The aim is the biaxial strain in the (110) plane giving ZrHfPb2O6 (I4mm) an in-plane stress of -6.3 GPa, within 0.6 GPa, found by r2SCAN calculations in VASP. Results are available solely for -2, -1, +1 and +2 %.

At +1 % the result is 2.6 GPa. The result is too high, and because more stretching needs more tensile stress, the correction points toward -1 %. The run there gives -3.1 GPa.

A linear estimate places the target at about -2.1 %. The run at the nearest setting, -2 %, yields -6.6 GPa. As this lies within the tolerance, no further runs are needed. The search took three runs.